## Target lattice parameter a search in crystals with the cubic perovskite structure

Among 8 crystals with the cubic perovskite structure, we look for a lattice parameter a of 3.96 Å, to within 0.01 Å, running r2SCAN+D3(BJ)-ATM in the unnamed code for one candidate after another.

Already known for every candidate is its mean atomic mass, given here.

| candidate | mean atomic mass (u) |
|---|---|
| RbTaO3 | 63 |
| KNbO3 | 36 |
| KTaO3 | 54 |
| CsMgF3 | 43 |
| KMgF3 | 24 |
| NaMgF3 | 21 |
| CsTaO3 | 72 |
| BaZrO3 | 55 |

The choice is guided by earlier results for crystals with the cubic perovskite structure: where the mean atomic mass is higher, the lattice parameter a is mostly larger too.

The first candidate is RbTaO3, and its lattice parameter a comes out as 4.03 Å. Since the result exceeds the target, KTaO3 follows, with a lower mean atomic mass of 54 u, and yields 3.98 Å. With the value too high, CsMgF3 is tried next for its lower mean atomic mass of 43 u. Result: 4.18 Å. This time the rule fails: CsMgF3 moves away from the target, so more than mean atomic mass is at play. The search proceeds. Since the result exceeds the target, KMgF3 follows, with a lower mean atomic mass of 24 u, and yields 3.97 Å. This is the crystal that was looked for. It meets 3.96 Å, and the search needed four runs.